Finding the crystal among crystals of three elements with the wanted mean nearest-neighbour distance

This search goes through 9 crystals of three elements looking for a mean nearest-neighbour distance of 2.46 Å, within 0.01 Å. We run GFN1-xTB in tblite on one candidate at a time.

Here is the mean atomic mass of each candidate, which we already know:

\begin{tabular}{lr}
\hline
candidate & mean atomic mass (u) \\
\hline
SiGe5Sn4 (R3m) & 86.6 \\
Si4Ge5Sn (Imm2) & 59.4 \\
Al3InP4 (Pm) & 40.0 \\
Si7Ge3Sn2 (Cm) & 54.3 \\
SiGe6Sn (Pm) & 72.8 \\
Ga5AsP4 (Imm2) & 54.7 \\
Si6GeSn5 (P31m) & 69.6 \\
GaAlAs2 (C222) & 61.6 \\
GaAlAs2 (F-43m) & 61.6 \\
\hline
\end{tabular}

Earlier results for crystals of three elements show that those with a higher mean atomic mass mostly have a larger mean nearest-neighbour distance. We use this to guide the choice.

The first candidate is Al3InP4, and it gives 2.42 Å. Too low. Going to a higher mean atomic mass, we tried Ga5AsP4 (54.7 u) and got 2.44 Å. A linear estimate from the last two results points to a mean atomic mass near 69.4 u. The nearest remaining candidate is Si6GeSn5 (69.6 u), which gives 2.47 Å. With 2.47 Å, Si6GeSn5 meets the target, and the search ends after three runs.